PBEsol calculations in VASP are used to find the pressure at which the lattice parameter a of LaFeAsO (P4/nmm) equals 3.910 Å to within 0.005 Å. Runs are available at 0, 5, 10 and 20 GPa and at no other settings.

At 0 GPa, the starting point, the calculation yields 3.970 Å. The value obtained so far is too high. Since pressure usually shortens the lattice parameters, the next run uses 5 GPa, which gives 3.929 Å.

Since the last step helped but did not go far enough, we move on in the same direction to 10 GPa. The result is 3.908 Å. The run at 10 GPa gives 3.908 Å, which meets the target of 3.910 Å. The search took three runs.